Looking through crystals that contain tellurium for a crystal with a given longitudinal speed of sound

The task is to find, among 11 crystals that contain tellurium, a crystal with a longitudinal speed of sound of 3.112 km/s, within 0.050 km/s. Each candidate is calculated in turn with PBEsol in VASP 6.6.1. The table below lists the mean nearest-neighbour distance for every candidate, taken from earlier calculations.

```
candidate    structure  mean nearest-neighbour distance (Å)
Ga2HgTe4           I-4                                2.661
KPTeH2O3            Cm                                1.568
Cd2HgTeS2         P3m1                                2.577
Ba2FeTeO6        Fm-3m                                2.207
LiIn3P2Te2       P-4m2                                2.612
CdTe2             Pa-3                                2.838
Cs2TeICl5         I4mm                                2.854
Hg4TeS3           P3m1                                2.581
MgCd3Te2Se2       P3m1                                2.690
Cd4TeSeS2          I-4                                2.580
Mg3TeSe2        Cmc2_1                                2.608
```

Earlier results give us a hint for crystals that contain tellurium. Those whose mean nearest-neighbour distance is larger mostly have a longitudinal speed of sound that is lower, so we pick candidates with that in mind.

1. Our first calculation is for Cd2HgTeS2, and it gives a longitudinal speed of sound of 3.411 km/s.
2. That is too high, so the next candidate should have a larger mean nearest-neighbour distance: MgCd3Te2Se2, with 2.690 Å. It gives 3.455 km/s.
3. This time the rule of thumb fails: MgCd3Te2Se2 takes us further from the target, which shows that the mean nearest-neighbour distance alone does not decide the outcome. We continue. Since the result is above the target, we pick a crystal with a larger mean nearest-neighbour distance, namely CdTe2 (2.838 Å). It gives 3.129 km/s.

This is close enough, so the search ends with this crystal after three runs.